Which of 10 crystals that contain strontium has a mean nearest-neighbour distance of 2.73 Å, within 0.02 Å? The mean nearest-neighbour distance is calculated for one candidate at a time with rev-vdW-DF2 in CP2K.

We know the mean atomic mass of all candidates beforehand. It is given in the table.

```
candidate  structure  mean atomic mass (u)
SrZn5         P6/mmm                  69.1
SrF2        fluorite                  41.9
SrZrN2          R-3m                  51.7
SrPtGe3         I4mm                 100.1
CsSrBrCl2       P4mm                  74.3
SrCaBrN         P2/m                  55.4
Sr2PdO3         Immm                  54.9
BaSrTi2O6      Fm-3m                  41.7
SrHBr         P4/nmm                  56.2
SrBrF         P4/nmm                  62.2
```

For crystals that contain strontium, previous results link the two properties. A higher mean atomic mass usually comes with a larger mean nearest-neighbour distance. This guides the choice.

A first calculation for Sr2PdO3 gives a mean nearest-neighbour distance of 2.18 Å. The result falls short of the target. We therefore turn to CsSrBrCl2, whose mean atomic mass of 74.3 u is higher. Its value is 3.06 Å. By a linear estimate from the last two results, the target corresponds to a mean atomic mass near 67.0 u. The closest remaining candidate is SrZn5 (69.1 u), which yields 2.74 Å. The tolerance is satisfied. The search ends with this crystal.